The aim was an effective electron mass of 0.682 mₑ for BaSrTi2O6 (R3m), to within 0.020 mₑ, by adjusting the biaxial strain in the (0001) plane. The calculations used PBEsol in Quantum ESPRESSO 7.5. No settings other than -2, -1, 0, +1 and +2 % can be used for the runs.

At +2 %, the calculation gives 1.073 mₑ. Since the starting point was an extreme setting and the result was too high, the search can only move in one direction. The next candidate is +1 %, and it yields 0.883 mₑ. Linearly, the target would be reached at about −0.1 %. The nearest setting available is 0 %, and it yields 0.770 mₑ. Drawing a straight line through the two most recent points puts the target near −0.8 %, so the next run is at −1 %, the closest setting available, and it yields 0.694 mₑ. That is close enough to the target of 0.682 mₑ, and the search concludes after four runs.